The aim is to find the strain along [001] under uniaxial stress at which the volume per atom of LuScTa2O8 (P2) reaches 12.400 Å³, within 0.007 Å³. Calculations with SevenNet-0 in SevenNet 0.13.0 answer this. Calculations could be carried out at 0, +0.75, +1.5 and +2.25 % and at no other settings.

At 0 %, the calculation yields 12.346 Å³. The result so far is too low. It is known that stretching a crystal usually gives it more volume. The next run therefore uses +0.75 %. It gives 12.379 Å³. Fitting a straight line to the last two runs points to about +1.23 %. We take +1.5 % as the nearest option. The result is 12.412 Å³. The settings +0.75 % and +1.5 % are neighbours, and their results bracket the target of 12.400 Å³. Both results miss the tolerance. The closest result, 12.412 Å³, comes from +1.5 %. Interpolating linearly between the two gives an estimate of about +1.23 %.

The following table repeats each run from the text above in sequence.

```
strain (%),volume per atom (Å³)
0,12.346
0.75,12.379
1.5,12.412
```